Search over pressure for a chosen mean nearest-neighbour distance in Al10WMo (P312)

At which pressure does the mean nearest-neighbour distance of Al10WMo (P312) come to 2.70 Å, within 0.01 Å? Calculations with PET-OMat-S in UPET are used to answer this. Calculations are available only at the following settings: 0, 4, 8 and 16 GPa.

The search begins at 0 GPa, which gives 2.76 Å.

It is known that pressure usually brings the atoms closer together. With the current value too high, the next run therefore uses 4 GPa and returns 2.74 Å.

This is closer, but not yet close enough, so 16 GPa is tried next, further in the same direction. It gives 2.67 Å.

On a straight line through the two latest runs, the target falls at about 10.9 GPa. At 8 GPa, the nearest setting, the value is 2.72 Å.

The search ends without a suitable setting. The target of 2.70 Å lies between the results for the adjacent settings 8 GPa and 16 GPa, yet both fall outside the tolerance. The closer of the two is 8 GPa, with 2.72 Å. A straight line between them reaches the target at roughly 11.2 GPa.